**Searching crystals of two elements for a target minimum direct gap**

The goal is to find, among 13 crystals of two elements, one with a minimum direct gap of 3.635 eV ± 0.200 eV. Each candidate is calculated with PBE0@PBE in GPAW. Structures come from an earlier relaxation with PBEsol.

For all candidates, the mean atomic mass is known in advance:

| candidate | structure | mean atomic mass (u) |
|---|---|---|
| SiO2 | Fddd | 20.0 |
| HfO2 | Pca2_1 | 70.2 |
| SiO2 | I4_1/amd | 20.0 |
| HgF2 | fluorite | 79.5 |
| BeO | wurtzite | 12.5 |
| CsCl | rock salt | 84.2 |
| RbBr | CsCl type | 82.7 |
| NaI | rock salt | 74.9 |
| In2Se3 | P6_1 | 93.3 |
| ZrO2 | I4_1/amd | 41.1 |
| Bi2O3 | Fdd2 | 93.2 |
| ZrO2 | fluorite | 41.1 |
| SiC3 | R3m | 16.0 |

Among crystals of two elements, a higher mean atomic mass has mostly gone with a smaller minimum direct gap in earlier results. The search uses this to pick candidates.

The first candidate is SiO2 (I4_1/amd), with a minimum direct gap of 9.697 eV. Since the value is too high, we choose In2Se3, whose mean atomic mass is higher at 93.3 u. The result is 2.517 eV. A straight line through the last two results puts the target at a mean atomic mass of about 81.9 u. Of the remaining candidates, RbBr comes nearest (82.7 u) and gives 6.288 eV. The last two results, on a straight line, reach the target at a mean atomic mass of about 90.2 u. We take Bi2O3 (93.2 u), the nearest remaining, and get 3.647 eV. This crystal matches the target of 3.635 eV, and the search ends after four runs.